Candidates are taken from 17 crystals of space group Pmn2_1 and calculated one by one with GPAW at the PBEsol level, until one has a density within 0.200 g/cm³ of 4.982 g/cm³. Known values of mean atomic mass for all candidates:

```
candidate     mean atomic mass (u)
Mo2AsP                        74.4
NiPdSn2                      100.6
Ag2PdSn                      110.2
TiPdSi2                       52.6
HfNiGe2                       95.6
Zn3WN4                        54.5
CdGeB2C                       43.7
Mg2Cu2SnSb                    69.4
Ge3Sn                         84.1
CoNiSi2                       43.4
NiAuGe2                      100.2
TiMnSi2                       39.7
CoPdSiGe                      66.5
InAlN2                        42.5
VTeO                          64.8
NiPdSi2                       55.3
ZnCu2GeSe2S2                  60.9
```

Trend used for selection, valid for crystals of space group Pmn2_1: a higher mean atomic mass usually goes with a higher density, according to earlier results.

1. First calculated: CoPdSiGe, with a density of 8.090 g/cm³.
2. This is too high, so a crystal with a lower mean atomic mass is next: TiMnSi2, with 39.7 u. It gives 5.113 g/cm³.

The crystal sought has been found, after two runs.